This search looks among 11 crystals that contain selenium for one with a minimum direct gap of 5.0 eV, within 0.1 eV. Candidates are calculated one by one with G0W0@PBEsol in VASP. The structures used here were relaxed with PBEsol before these calculations were made. For each candidate, the known mean atomic mass is shown in the table.

| candidate | structure | mean atomic mass (u) |
|---|---|---|
| Li2Se | antifluorite | 30.95 |
| ZnBeCdSe3 | P3m1 | 70.62 |
| Al4SeS3 | Pm | 35.38 |
| RbLaSe2 | R-3m | 95.58 |
| BeSe | zinc blende | 43.99 |
| CaZnCdSe3 | P3m1 | 75.80 |
| Tl3AsSe3 | R3m | 132.14 |
| MgSe | rock salt | 51.64 |
| Zn2TeSe | P-4m2 | 84.33 |
| Al2SeS | Pmn2_1 | 41.25 |
| LiSiBSe4 | I-4 | 51.67 |

Among crystals that contain selenium, a higher mean atomic mass mostly goes with a smaller minimum direct gap. This follows from earlier results and guides the search. RbLaSe2 is the first candidate. It gives 3.9 eV. The result is below the target. The next choice is CaZnCdSe3, with a lower mean atomic mass of 75.80 u. It gives 1.8 eV. This goes against the rule of thumb. CaZnCdSe3 moved the result away from the target, so other factors besides the mean atomic mass matter. The search continues. Since the value is too low, we move to a lower mean atomic mass. The candidate is Li2Se (30.95 u), which gives 5.0 eV. This is the crystal we were looking for. No more candidates are needed.